Search over biaxial strain in the (001) plane for a target volume per atom in InHO2 (Pmn2_1)

The task for InHO2 (Pmn2_1) is to find the biaxial strain in the (001) plane that brings its volume per atom to 10.022 Å³, within 0.020 Å³, using PBE calculations in SIESTA. Available settings for the runs: -3.6, -2.4, -1.2 and 0 %, and no others.

Run 1, at 0 %, comes out at 10.464 Å³. With the value too high and the fact that stretching a crystal usually gives it more volume, -1.2 % is the next setting to run. It yields 10.312 Å³. The target should fall at about -3.5 %, going by a straight line through the last two runs. -3.6 % is the nearest available choice and gives 10.018 Å³. That is within tolerance, so the search stops here.